Search over biaxial strain in the (001) plane for a specified mean nearest-neighbour distance of W2Mo2Te7Se (Pm)

This memo sets out a search for the biaxial strain in the (001) plane giving W2Mo2Te7Se (Pm) a mean nearest-neighbour distance of 2.689 Å within 0.001 Å, using PBE+D3(BJ) calculations in VASP. For this study, calculations are possible at -2, -1, 0, +1 and +2 % and at no other setting.

We began at 0 %, which gives 2.693 Å. Because stretching a crystal usually moves its atoms apart, a value that is too high points towards -2 %. That setting is run next and yields 2.685 Å. A straight line through the last two runs reaches the target at about -1.0 %. The nearest available setting is -1 %, which gives 2.690 Å. This meets the target of 2.689 Å within tolerance. The search is complete after three runs.